To answer at which thickness of a film with (110) faces the mean nearest-neighbour distance of ZrCd2 (I4/mmm) reaches 3.0402 Å within 0.0020 Å, runs with PET-OMat-S in UPET are carried out. Within this work, runs are possible at 4.4, 6.6, 8.8 and 11 Å and at no other settings.

With 8.8 Å as the first setting, the result is 3.0559 Å.

One run does not reveal in which direction a lower value lies, so a second run is made at 6.6 Å. The result is 3.0410 Å.

Since this result is close enough to the target of 3.0402 Å, the search ends.